The aim is to find, among 14 crystals of space group R-3m, a crystal whose density is 6.042 g/cm³ to within 0.200 g/cm³. Candidates were calculated one after another using PET-OMat-S in UPET 0.3.1.

The following table gives the previously known mean atomic mass for every candidate.

\begin{tabular}{lr}
\hline
candidate & mean atomic mass (u) \\
\hline
AlCo4 & 52.5 \\
NaPH6 & 7.5 \\
K3Au3Sb2 & 119.0 \\
SrCu4As2 & 70.2 \\
Ti3Mo2N5 & 40.6 \\
TiAlC2 & 24.7 \\
MgNi4S8 & 39.7 \\
VGeN2 & 37.9 \\
Nb3CrN4 & 48.3 \\
Sc3AlN4 & 27.2 \\
Cs4Au7Sn2 & 165.2 \\
WB2 & 68.5 \\
Ti2Fe4SnC & 56.2 \\
CuAg3I4 & 111.8 \\
\hline
\end{tabular}

Among crystals of space group R-3m, a higher mean atomic mass has in earlier results mostly gone together with a higher density, and the search makes use of this.

1. The first candidate is TiAlC2, whose density comes out as 4.098 g/cm³.
2. The value lies below the target. Ti2Fe4SnC, whose mean atomic mass is higher at 56.2 u, is therefore calculated next and gives 7.656 g/cm³.
3. Linear estimate from the last two points: target at a mean atomic mass of about 41.9 u. Closest remaining candidate: Ti3Mo2N5, at 40.6 u. Result: 6.883 g/cm³.
4. Linear estimate from the last two results: a mean atomic mass of about 23.6 u. The closest remaining candidate is Sc3AlN4, at 27.2 u. It gives 4.203 g/cm³.
5. The last two results define a straight line. It reaches the target at a mean atomic mass of about 36.4 u. Among those left, VGeN2 is closest, at 37.9 u, and gives 6.106 g/cm³.

The search ends with VGeN2, whose value of 6.106 g/cm³ meets the target. In total, five runs were needed.